## Targeting a prescribed volume per atom of MgZn4Se2S3 (R3m) via the biaxial strain in the (0001) plane

Calculations with PET-MAD-S 1.6+D3(BJ) (UPET) are used to find the biaxial strain in the (0001) plane that brings the volume per atom of MgZn4Se2S3 (R3m) to 20.89 Å³, within 0.03 Å³. Calculations are available only at the following settings: -2.4, -1.6, -0.8 and 0 %.

The search starts at 0 %, giving 21.11 Å³. It is known that stretching a crystal usually gives it more volume. As the value so far is too high, the search moves to -0.8 %, which gives 20.88 Å³.

With this result inside the tolerance, the search concludes after two runs. By interpolation, the setting for a value of exactly 20.89 Å³ is approximately -0.765 %.